Finding the biaxial strain in the (100) plane that gives Ga2O3 (C2/m) a wanted mean nearest-neighbour distance

The aim is to find the biaxial strain in the (100) plane at which Ga2O3 (C2/m) has a mean nearest-neighbour distance of 1.873 Å, to within 0.001 Å. Runs are made with PBEsol in the unnamed plane-wave code. The calculations are limited to -2.4, -1.2, 0, +1.2 and +2.4 %, and no other settings are possible.

Run 1 is at −2.4 %. It gives 1.854 Å.

So far the result is too low. From physics we know that stretching a crystal usually moves its atoms apart. Following that, the next run is at −1.2 %, which gives 1.861 Å.

Drawing a straight line through the last two points puts the target near +0.9 %. We run at +1.2 %, the closest setting, and get 1.870 Å.

The linear estimate from the last two runs is about +2.0 %. The nearest setting that can be used is +2.4 %. It gives 1.873 Å.

With this, the target 1.873 Å is met within the tolerance. The search is complete.